At which strain along [11-20] under uniaxial stress does the volume per atom of ZrVC2 (R-3m) reach 10.60 Å³, within 0.01 Å³? Calculations with PET-OMAD-S in UPET are used to find out. Runs can be done only at -3.6, -2.4, -1.2 and 0 %, and at no other settings.

At -2.4 %, the first result is 10.45 Å³.

The value so far is too low. Since stretching a crystal usually gives it more volume, the next run uses 0 %, which gives 10.59 Å³. That is within tolerance of the target, so the search stops here after two runs.